In this part I wanted to find out which of 10 crystals of the Cu3Au type has a Fermi velocity of 3.290 ×10⁵ m/s, within 0.100 ×10⁵ m/s. I calculated the Fermi velocity for one candidate at a time with PBEsol in FLEUR. For the geometry of each crystal I used structures relaxed earlier with PBE.

Since the mean atomic mass was already available for all candidates, I collected it in this table.

```
candidate	mean atomic mass (u)
ScZr3	79.7
GaNi3	61.5
NiPt3	161.0
TaIr3	189.4
Ti3Sn	65.6
AlCo3	50.9
Ni3Si	51.0
NiAg3	95.6
MnZn3	62.8
VPd3	92.6
```

Among crystals of the Cu3Au type, a higher mean atomic mass mostly goes with a higher Fermi velocity, according to earlier results. This helped me decide which candidate to try.

I started with Ni3Si, which gave 1.617 ×10⁵ m/s.

This was too low, so I chose a crystal with a higher mean atomic mass next: NiAg3, whose mean atomic mass is 95.6 u. It gave 4.754 ×10⁵ m/s.

The straight line through the two most recent results meets the target at a mean atomic mass of about 74.8 u. The nearest candidate still left was ScZr3 (79.7 u), which gave 3.232 ×10⁵ m/s.

This crystal matches the target of 3.290 ×10⁵ m/s within the tolerance, which ended my search.